# Crystals that contain oxygen: search by maximum zone-centre phonon frequency without LO shift

Which of the 8 crystals that contain oxygen has a maximum zone-centre phonon frequency without LO shift of 621 cm⁻¹, to within 10 cm⁻¹? Calculations with MACE-MPA-0 in MACE answer this, taking one candidate at a time. Known mean nearest-neighbour distance of the candidates (earlier calculations):

```
candidate           mean nearest-neighbour distance (Å)
Zr2Hf3O10 (I4/mmm)                                 2.21
Y2TaNbO8 (Immm)                                    2.04
NaLiTi2O4 (C2/m)                                   2.09
NaMgAlO3 (C2/c)                                    1.91
SrTiSnPbO6 (Pmmm)                                  2.16
La4S3O3 (P2/m)                                     2.56
LaCdPO (R-3m)                                      2.48
LaTi2AgO6 (P4/mmm)                                 2.11
```

For crystals that contain oxygen, earlier results indicate that the maximum zone-centre phonon frequency without LO shift is mostly lower where the mean nearest-neighbour distance is larger. The search uses this as a guide.

Starting with LaTi2AgO6, the calculated maximum zone-centre phonon frequency without LO shift is 731 cm⁻¹.

The value is above the target, which calls for a larger mean nearest-neighbour distance. Zr2Hf3O10, at 2.21 Å, gives 692 cm⁻¹.

The result exceeds the target. The next candidate has a larger mean nearest-neighbour distance: LaCdPO (2.48 Å), giving 426 cm⁻¹.

Outcome after three runs: no match. Expected range of mean nearest-neighbour distance, from the results and the search rule: 2.21 Å to 2.48 Å. Untried candidates in this range: none. Closest result: Zr2Hf3O10, at 692 cm⁻¹.